**Candidates for a target band gap among crystals of space group C222 that contain oxygen**

Objective: identify which of 10 crystals of space group C222 that contain oxygen has a band gap of 4.17 eV, within 0.20 eV. The band gap is calculated with LDA in VASP, one candidate at a time. For each candidate, volume per atom is already available from earlier calculations:

```
candidate  volume per atom (Å³)
Ge2SnO6                    17.9
HfTi3O8                    11.7
Ti3SnO8                    11.8
Nb3WO8                     11.1
TiGe2O6                    17.3
ZrSi2O6                    16.9
Si2SnO6                    15.9
NbW3O8                     10.7
ZrGe2O6                    19.0
Zr3HfO8                    13.8
```

Earlier results for crystals of space group C222 that contain oxygen show that a larger volume per atom mostly goes with a larger band gap. This guides the choice among crystals of space group C222 that contain oxygen.

Starting with Ge2SnO6, the calculated band gap is 2.62 eV. To raise the value, a crystal with a larger volume per atom is taken: ZrGe2O6, at 19.0 Å³. Its result is 4.12 eV. This is the crystal sought, and the search ends.